For 11 point defects in crystals that contain chlorine, the question is which one reaches a defect formation energy of 10.33 eV within 0.20 eV. One candidate after another is calculated with PBE+D3(BJ), using VASP 6.6.1.

Earlier calculations give the outward shift of the neighbours of each candidate, as listed below.

```
candidate   crystal structure                                                                       defect  mean outward shift of neighbours (Å)
ZrPCl                    P3m1       Cl vacancy, +0.8% biaxial strain in the (0001) plane, cell of 26 atoms                                  0.10
ZrTiBr3Cl3               P31m                                                 Cl vacancy, cell of 23 atoms                                  0.23
WMoP2Cl2                 P3m1                                    P vacancy (next to 3 W), cell of 23 atoms                                 -0.02
NbS2Cl2                  C2/m                                                 Nb vacancy, cell of 29 atoms                                 -0.01
BiTeCl                 P6_3mc  Bi-on-Te antisite, −1% biaxial strain in the (0001) plane, cell of 24 atoms                                 -0.03
Mg3Cl5F                  P3m1                                                  F vacancy, cell of 35 atoms                                  0.08
Cd2I3Cl                  R-3m                                           Cl-on-I antisite, cell of 24 atoms                                 -0.04
Zn2NCl                   P3m1         Cl vacancy, +2% biaxial strain in the (0001) plane, cell of 35 atoms                                 -0.42
Hf2BrN2Cl                 R3m                                                 Br vacancy, cell of 23 atoms                                  0.00
ZrCl3                P6_3/mcm                                                 Cl vacancy, cell of 23 atoms                                  0.07
Ti2BrN2Cl                 R3m                                   Ti vacancy (site 2 of 2), cell of 23 atoms                                  0.15
```

For point defects in crystals that contain chlorine, earlier results indicate that the defect formation energy is mostly higher where the outward shift of the neighbours is larger. This trend guides the choice.

As a starting point, the Cl-on-I antisite in Cd2I3Cl is calculated, giving a defect formation energy of -0.44 eV. Since the result falls short of the target, the next candidate is the Ti vacancy in Ti2BrN2Cl, with a larger outward shift of the neighbours of 0.15 Å. Its result is 10.38 eV. This crystal is therefore the one sought, and the search ends.